Finding a crystal with a given density among crystals of space group P4/mmm

Which of 11 crystals of space group P4/mmm has a density of 8.8 g/cm³, within 0.2 g/cm³? To answer this, PET-OMat-S calculations are run in UPET 0.3.1 on one candidate after another. Each candidate's mean atomic mass is known from the outset and is listed below.

```json
[
  {"candidate": "Nb3Co12Mo", "mean atomic mass (u)": 67.62},
  {"candidate": "NbZnNi2", "mean atomic mass (u)": 68.92},
  {"candidate": "ZrHfTi2N4", "mean atomic mass (u)": 52.68},
  {"candidate": "Mn3NiAs", "mean atomic mass (u)": 59.69},
  {"candidate": "Co2NiRuSi8", "mean atomic mass (u)": 41.86},
  {"candidate": "ScTaPd6", "mean atomic mass (u)": 108.05},
  {"candidate": "LuAlN2", "mean atomic mass (u)": 57.49},
  {"candidate": "Sc3AlN4", "mean atomic mass (u)": 27.23},
  {"candidate": "KLaSn2O6", "mean atomic mass (u)": 51.14},
  {"candidate": "Ti3AlRu2", "mean atomic mass (u)": 62.12},
  {"candidate": "Ba2VBiO6", "mean atomic mass (u)": 63.06}
]
```

For crystals of space group P4/mmm, it is known from earlier results that the mean atomic mass and the density mostly rise together: those with a higher mean atomic mass tend to have a higher density. This served as a guide in choosing.

Starting with Ba2VBiO6, the calculated density is 6.8 g/cm³.

This is too low, so a crystal with a higher mean atomic mass is tried next: NbZnNi2, whose mean atomic mass is 68.92 u. It gives 8.7 g/cm³.

This crystal is therefore the one that was sought, found after two runs.